Crystals of four elements: locating a target band gap

Among 11 crystals of four elements, the one sought has a band gap of 2.80 eV, allowing 0.10 eV. Its band gap is obtained candidate by candidate with PBE in FLEUR MaX-R8.1. All structures were first relaxed with PBEsol. The mean atomic mass of each candidate is already known:

| candidate | structure | mean atomic mass (u) |
|---|---|---|
| Ti2SnPbO6 | Fm-3m | 52 |
| HfNb2CN2 | I4/mmm | 67 |
| Ba2SrSn3O9 | P4/mmm | 57 |
| PdPtTe2Se2 | P2/m | 119 |
| Mg6TeSeO12 | R-3 | 27 |
| Ti2NbCN2 | P-3m1 | 38 |
| InAu4Pd2Bi | P4/mmm | 166 |
| Ba2ZnWO6 | Fm-3m | 62 |
| ScZnGaO4 | Imma | 35 |
| ScGaCu2O4 | P-6m2 | 38 |
| Pd2IrRuGe2 | P-6m2 | 109 |

In earlier results for crystals of four elements, crystals whose mean atomic mass is higher mostly had a smaller band gap. The search follows this rule within the family.

1. The search opens with HfNb2CN2, whose band gap comes out as 0.00 eV.
2. With the result too low, Mg6TeSeO12 is chosen for its lower mean atomic mass of 27 u. It returns 2.70 eV.

With this result, the crystal sought has been found, and the search stops after two runs.